The question here is at which strain along [11-20] under uniaxial stress the density of WSiC2 (P6_3mc) reaches 8.31 g/cm³, to within 0.01 g/cm³. We answer it with PBE calculations in VASP. Any answer must be taken from the settings that can actually be run, which are -3, -1.5, 0, +1.5 and +3 %.

At -3 %, the first value obtained is 8.45 g/cm³.

So far the result is too high, and we know that stretching a crystal usually lowers its density. That points to 0 % as the next setting. It gives 8.31 g/cm³. That is close enough to the target of 8.31 g/cm³, and the search stops after two runs.